A wanted density among crystals that contain carbon: work so far

My aim is a crystal among 10 crystals that contain carbon with a density of 7.0 g/cm³, give or take 0.3 g/cm³. I run revPBE calculations in GPAW 26.7.0 for one candidate after another. Here is the mean atomic mass of every candidate, known in advance.

| candidate | structure | mean atomic mass (u) |
|---|---|---|
| Ti4CN3 | Pm-3m | 31 |
| MgAl2C2 | P-3m1 | 20 |
| Ta2VWC2 | P3m1 | 103 |
| HfC | NiAs type | 95 |
| TiTaC2 | P4/mmm | 63 |
| Zr4CN3 | Pm-3m | 52 |
| SiC | P3m1 | 20 |
| NbC | rock salt | 52 |
| Ta2NbVC2 | P3m1 | 88 |
| Si3GeC2 | I-4m2 | 30 |

I used a trend from earlier results for crystals that contain carbon. Those with a higher mean atomic mass mostly also have a higher density.

Starting with Ta2NbVC2, I get 10.9 g/cm³ for the density. The value is above the target. I therefore chose Zr4CN3, with its lower mean atomic mass of 52 u, and got 7.0 g/cm³. This is the crystal I was looking for, so the search ends after two runs.